At which pressure does the density of Ti2SnPb3O9 (Cmmm) reach 8.61 g/cm³, to within 0.01 g/cm³? Calculations with r2SCAN in VASP 6.6.1 answer this. Calculations are limited to 0, 1.5, 3 and 4.5 GPa.

The first run, at 4.5 GPa, gives 8.74 g/cm³. So far the result is too high. It is known that pressure raises the density. The search therefore moves to 1.5 GPa, which gives 8.61 g/cm³. That is within the tolerance, so the search ends here.